Selection of a crystal by ionisation energy from films that contain zirconium

Target: an ionisation energy of 6.5 eV, within 0.1 eV, among 8 films that contain zirconium. Each candidate is calculated in turn with PBE in SIESTA 5.4.2.

The table lists the band gap of the candidates, taken from earlier calculations.

```
candidate          crystal structure    film  band gap (eV)
MgZrSb2(11-20)                  R-3m   4.0 Å           0.95
Zr3VO8(001)                     Immm   6.8 Å           0.32
MgZrN2(10-10)                   R-3m   3.7 Å           0.68
ZrSiO4(110)                 I4_1/amd   9.4 Å           4.06
ZrSiN2O(010)                      Cc   8.6 Å           2.49
ZrTiO4(001)                     P2/c   7.6 Å           2.46
ZrO2(101)                   P4_2/nmc  11.8 Å           3.51
ZrHfNi2Sn2(11-20)                R3m   4.3 Å           0.32
```

Earlier results for films that contain zirconium show that those with a larger band gap mostly have a higher ionisation energy, which guides the choice. The ionisation energy of ZrTiO4(001), the first candidate, comes out as 5.9 eV. Too low, so we move to a larger band gap: ZrO2(101), with 3.51 eV, gives 6.6 eV. This is within tolerance of the target, 6.5 eV, so this crystal is the one sought. The search took two runs.